We now ask which of 11 crystals of space group P3m1 that contain arsenic has an estimated Vickers hardness of 6.2 GPa, within 0.1 GPa. The estimated Vickers hardness is calculated with SevenNet-l3i5 in SevenNet 0.13.0, one candidate at a time. The table below summarizes the volume per atom of each candidate, taken from earlier calculations.

<table>
<tr><th>candidate</th><th>volume per atom (Å³)</th></tr>
<tr><td>Al3AsP2</td><td>21.6</td></tr>
<tr><td>Ga2InSbAs2</td><td>27.6</td></tr>
<tr><td>AlB2As3</td><td>16.4</td></tr>
<tr><td>Ga2InAs2N</td><td>21.1</td></tr>
<tr><td>AlInAsP</td><td>25.1</td></tr>
<tr><td>In6As5P</td><td>29.1</td></tr>
<tr><td>Ga3SbAs2</td><td>25.6</td></tr>
<tr><td>In3AsN2</td><td>19.7</td></tr>
<tr><td>Ga3AsP2</td><td>21.7</td></tr>
<tr><td>Al2Ga4As3P3</td><td>22.2</td></tr>
<tr><td>GaB2As3</td><td>16.2</td></tr>
</table>

In earlier results for crystals of space group P3m1 that contain arsenic, crystals whose volume per atom is larger mostly have an estimated Vickers hardness that is lower. This gives us a reasonable order in which to try the candidates.

For In6As5P, the first crystal we calculate, the estimated Vickers hardness is 3.5 GPa. The result is below the target. We therefore choose a candidate with a smaller volume per atom, namely Al3AsP2 at 21.6 Å³, and obtain 5.7 GPa. The last two results give a linear estimate. The target should lie at a volume per atom of about 19.9 Å³. Among those left, In3AsN2 is closest at 19.7 Å³. It yields 3.8 GPa. Against our rule of thumb, In3AsN2 takes us away from the target. Other factors besides the volume per atom must matter, and we proceed with the search. Since the value is too low, the next candidate should have a smaller volume per atom. We take GaB2As3, with 16.2 Å³, which gives 6.2 GPa. This is close enough to the target, so we have found the crystal in question.